Search among films with (11-20) faces for a wanted ionisation energy

Among 12 films with (11-20) faces, we looked for a crystal with an ionisation energy of 6.28 eV, within 0.10 eV. Each candidate was calculated separately with HSE06@PBE in GPAW 26.7.0. The calculations started from crystal structures that had been relaxed with PBEsol.

The band gap of each candidate was already known from earlier calculations and is listed below.

```
candidate,crystal structure,film,band gap (eV)
Tl3AsSe3(11-20),R3m,9.7 Å,1.6
AlInSe3(11-20),R3c,13.3 Å,1.7
Si3Ge(11-20),R3m,"9.7 Å, H-capped",1.6
Al2SbP(11-20),P3m1,10.2 Å,1.5
AlGaO3(11-20),R3c,9.8 Å,4.0
ZnCdSe2(11-20),R3m,6.2 Å,2.5
AlAgO2(11-20),P6_3/mmc,5.8 Å,2.9
GeS(11-20),R3m,3.8 Å,1.7
Na3YCl6(11-20),R-3,3.5 Å,5.8
BaTaSbO6(11-20),P312,5.4 Å,4.4
Li2NbBiO6(11-20),R-3,5.2 Å,2.7
AlBPN(11-20),R3m,6.3 Å,2.3
```

For films with (11-20) faces, earlier results had shown that the band gap and the ionisation energy mostly rose together, with a larger band gap giving a higher ionisation energy. We relied on this when choosing. The search began with Si3Ge(11-20). Its ionisation energy was calculated as 4.95 eV. That was too low, so a crystal with a larger band gap came next: AlAgO2(11-20), whose band gap was 2.9 eV. It gave 6.33 eV. This was the crystal in question, found after two runs.